Biaxial strain in the (11-20) plane as a control parameter for the strain normal to the plane of TiFe2 (P6_3/mmc)

For TiFe2 (P6_3/mmc), the biaxial strain in the (11-20) plane is varied until the strain normal to the plane comes within 0.200 % of 1.877 %, with each setting calculated in VASP 6.6.1 at the PBEsol level. Runs are possible at the following settings only: -2, -1, +1 and +2 %.

The first run is made at +2 % and gives -1.784 %.

The value obtained so far is too low. Since a crystal that is stretched in a plane usually gets thinner across it, the next run is made with +1 %, which gives -0.929 %.

The last two runs are joined by a straight line, which meets the target at roughly -2.3 %. A run at -2 %, the nearest available setting, yields 1.996 %.

The search therefore ends, the target of 1.877 % having been reached within the tolerance after three runs.